Using r2SCAN in the unnamed code, candidates among 8 crystals of the CsCl type that contain aluminium are calculated one by one until one has a maximum zone-centre phonon frequency without LO shift within 4.00 cm⁻¹ of 187.73 cm⁻¹.

Earlier calculations give the following values of mean nearest-neighbour distance for the candidates.

| candidate | mean nearest-neighbour distance (Å) |
|---|---|
| AlRu | 2.58 |
| AlIr | 2.59 |
| AlCo | 2.45 |
| TiAl | 2.75 |
| LaAl | 3.30 |
| AlPt | 2.66 |
| AlNi | 2.48 |
| ScAl | 2.92 |

Earlier results for crystals of the CsCl type that contain aluminium show that those with a larger mean nearest-neighbour distance mostly have a lower maximum zone-centre phonon frequency without LO shift. This guides the choice of the next candidate. The first candidate is AlPt, with a maximum zone-centre phonon frequency without LO shift of 223.62 cm⁻¹. Above the target: a larger mean nearest-neighbour distance is needed, and ScAl, at 2.92 Å, gives 294.22 cm⁻¹. The rule of thumb fails for ScAl, whose result moved away from the target. Since mean nearest-neighbour distance does not settle it alone, the search goes on. Since the value is too high, the search moves to a larger mean nearest-neighbour distance. The choice is LaAl (3.30 Å), which gives 189.92 cm⁻¹. Here the crystal meets the target of 187.73 cm⁻¹, and no further candidates need checking.